Which of 10 crystals of space group P-43m has a transverse speed of sound of 2.33 km/s, within 0.20 km/s? We calculate the transverse speed of sound for one candidate at a time, with r2SCAN in the unnamed plane-wave code.

For each candidate, earlier calculations provide the volume per atom. We list these values below.

| candidate | volume per atom (Å³) |
|---|---|
| GePb4C3 | 21.75 |
| SnC7 | 8.09 |
| Cu4Br3Cl | 21.73 |
| Hg3PbS4 | 28.22 |
| In4Sb3P | 32.63 |
| Sc4Au4GeSn3 | 21.94 |
| Cu4BrCl3 | 20.03 |
| Si3SnC4 | 11.59 |
| ZnHg3Se4 | 27.70 |
| Zr4Ni3PdSn4 | 19.66 |

Earlier data on crystals of space group P-43m show a trend. Those with a larger volume per atom mostly have a lower transverse speed of sound. We let this trend guide the search.

First we calculate In4Sb3P. We get 2.08 km/s.

This is too low. So we pick a crystal with a smaller volume per atom: Hg3PbS4, with 28.22 Å³. It gives 0.82 km/s.

Against expectation, Hg3PbS4 takes us further from the target. Other factors besides the volume per atom matter. We keep searching. We need a higher value, so we move to a smaller volume per atom. Sc4Au4GeSn3 has 21.94 Å³ and gives 2.38 km/s.

This is the crystal we are looking for, so the search ends.